**A survey of crystals of space group Cmmm that contain sulfur in search of a wanted bulk modulus**

To find a crystal among 13 crystals of space group Cmmm that contain sulfur whose bulk modulus is 49.6 GPa, within 3.0 GPa, we run MACE-MPA-0 calculations in MACE for one candidate at a time.

The table below lists the mean nearest-neighbour distance of each candidate, taken from earlier calculations.

| candidate | mean nearest-neighbour distance (Å) |
|---|---|
| SnPb5Se2S4 | 2.993 |
| HfTiS2O2 | 2.189 |
| Bi4TeSO4 | 2.535 |
| Sn8Pb2Te8SeS | 3.115 |
| Pb6Te4SeS | 3.134 |
| Cr2SO9 | 1.732 |
| TiSnS2O2 | 2.204 |
| TaCrS2O2 | 2.157 |
| TiNbS4 | 2.404 |
| HfTiS4 | 2.445 |
| BiSbS2O2 | 2.331 |
| SnPb3S4 | 2.974 |
| SiGeS2O2 | 2.040 |

Earlier results for crystals of space group Cmmm that contain sulfur show that those with a larger mean nearest-neighbour distance mostly have a lower bulk modulus. This guides the choice of the next candidate. A first calculation for SiGeS2O2 yields a bulk modulus of 92.5 GPa. The value lies above the target, so the next candidate should have a larger mean nearest-neighbour distance. We choose SnPb3S4 (2.974 Å) and obtain 51.1 GPa. This is the crystal that was sought, so the search ends here.